The aim here is to find the biaxial strain in the (0001) plane at which LaPd5 (P6/mmm) has a volume per atom of 18.0 Å³, to within 0.1 Å³, using SCAN in VASP. The calculations are limited to a fixed set of settings, namely -3, -1.5, 0, +1.5 and +3 %.

Our first run is at -3 % and gives 17.6 Å³.

It is well established that stretching a crystal usually gives it more volume. With the current value too low, the sensible next choice is -1.5 %, and it yields 17.9 Å³.

That is within the tolerance, so the search stops here.